## Biaxial strain in the (010) plane as a means of setting the volume per atom of BN (Fmm2)

Using VASP with rev-vdW-DF2, we determine the biaxial strain in the (010) plane at which the volume per atom of BN (Fmm2) comes to 8.700 Å³, allowing a tolerance of 0.040 Å³. Runs are limited to -2.4, -1.2, 0, +1.2 and +2.4 %, and no intermediate settings are available.

We begin at -2.4 %, which gives 8.502 Å³. So far the value is too low. It is known that stretching a crystal usually gives it more volume. The search therefore moves to 0 %, which gives 8.947 Å³.

A straight line through the last two runs reaches the target at about -1.3 %. The nearest available setting is -1.2 %, which gives 8.724 Å³. The deviation from the target is now within the tolerance. In all, three runs were made.

The table below gives the complete set of runs described here, in chronological order.

| strain (%) | volume per atom (Å³) |
|---|---|
| -2.4 | 8.502 |
| 0 | 8.947 |
| -1.2 | 8.724 |